Objective: the pressure at which TiAlBi2O6 (P4/mmm) has a mean nearest-neighbour distance of 2.0456 Å, to within 0.0020 Å. Method: PBE as implemented in Quantum ESPRESSO. Calculations are available only at the following settings: 0, 3, 6 and 9 GPa.

The search starts at 6 GPa, giving 2.0544 Å.

It is known that pressure usually brings the atoms closer together. As the value so far is too high, the search moves to 9 GPa, which gives 2.0450 Å.

As this is within tolerance of the target value, no further runs are needed.